## Selection from crystals that contain zirconium by density

From 10 crystals that contain zirconium, a crystal with a density of 5.048 g/cm³, within 0.200 g/cm³, is to be found. Candidates are calculated singly with TM in VASP. The mean atomic mass, already known for each candidate, is listed below.

```
candidate         structure  mean atomic mass (u)
MgZrN2                 R-3m                 35.89
ZrGeO3     cubic perovskite                 42.37
ZrTaN2                 Pmma                 75.05
ZrCo2Si2             I4/mmm                 53.05
ZrHfO4               I4_1/a                 55.62
Zr4CN                  Cmmm                 65.15
MgZrAlIr              F-43m                 83.68
ZrHfTiN3               Imm2                 59.93
Zr3WSi2                Fmm2                 85.61
K2ZrRuO6              Fm-3m                 36.65
```

The choice is guided by a trend seen in earlier results for crystals that contain zirconium: the mean atomic mass and the density mostly rise together. A density of 8.102 g/cm³ is obtained for Zr3WSi2, the first candidate. This is too high, so a crystal with a lower mean atomic mass is taken next: ZrHfTiN3, with 59.93 u. It gives 8.978 g/cm³. The result for ZrHfTiN3 moved away from the target, against the rule of thumb, so the mean atomic mass is not all that counts. The search is continued. Since the value is too high, MgZrN2 is calculated next for its lower mean atomic mass of 35.89 u. The result is 5.235 g/cm³. With three runs made in total, this crystal is identified as the one sought.